Crystals of the Cu3Au type: selection by volume per atom

Among 10 crystals of the Cu3Au type, one with a volume per atom of 14.688 Å³ (tolerance 0.200 Å³) is sought. Candidates are calculated one by one using PBEsol in the unnamed code. Candidates and their known mean atomic masses:

| candidate | mean atomic mass (u) |
|---|---|
| TiSi3 | 33.0 |
| K3Pd | 55.9 |
| ScIr3 | 155.4 |
| InPd3 | 108.5 |
| Ni3Si | 51.0 |
| Al3Cu | 36.1 |
| Pt3Bi | 198.6 |
| Ga3Se | 72.0 |
| HfSi3 | 65.7 |
| ZrSi3 | 43.9 |

For crystals of the Cu3Au type, earlier results link a higher mean atomic mass to a mostly larger volume per atom. The next candidate is chosen on that basis. The first candidate is ZrSi3. Its volume per atom comes out as 15.415 Å³. This is too high, so a crystal with a lower mean atomic mass is next: Al3Cu, with 36.1 u. It gives 14.743 Å³. This crystal meets the target, and no further candidates need to be checked.